The biaxial strain in the (001) plane is sought at which ZrCo2Si2 (I4/mmm) has a density of 6.43 g/cm³ within 0.01 g/cm³. Each run is a SevenNet-l3i5 calculation in SevenNet. Settings other than -2, -1, 0, +1 and +2 % are not available.

The first run, at 0 %, gives 6.49 g/cm³.
So far the value is too high, and stretching a crystal usually lowers its density. This points to +1 %, which gives 6.43 g/cm³.
The target 6.43 g/cm³ is met within the tolerance, which ends the search after two runs.